Locating the strain along [1-100] under uniaxial stress at which Sn4Se3S5 (R3m) reaches a target minimum direct gap

Calculations with r2SCAN in VASP determine at which strain along [1-100] under uniaxial stress the minimum direct gap of Sn4Se3S5 (R3m) comes to 0.939 eV within 0.008 eV. The available settings are limited to -2.25, -1.5, -0.75 and 0 %.

Our starting point is 0 %, with a result of 0.992 eV. The result at the extreme setting exceeds the target, which leaves settings on a single side. Of these, -1.5 % is the next to run, and it returns 0.888 eV. A linear estimate from the last two runs places the target near -0.76 %. We run the closest available setting, -0.75 %, and obtain 0.943 eV. The search therefore ends after three runs, since the result falls within the tolerance.